The aim is to find the biaxial strain in the (001) plane at which the Fermi velocity of LaSc (P4/mmm) equals 3.992 ×10⁵ m/s to within 0.008 ×10⁵ m/s. I use PBEsol calculations carried out with GPAW 26.7.0. For this question I was limited to -2, -1, 0, +1 and +2 %.

I start at −1 % and obtain 3.915 ×10⁵ m/s.

This is too low, and a single run does not show which direction to take, so I run a second calculation at +1 %. It gives 3.953 ×10⁵ m/s.

A straight line through the last two runs reaches the target at about +3.1 %. The nearest available setting is +2 %, which gives 3.996 ×10⁵ m/s.

This is close enough to 3.992 ×10⁵ m/s to meet the tolerance, and I stopped there.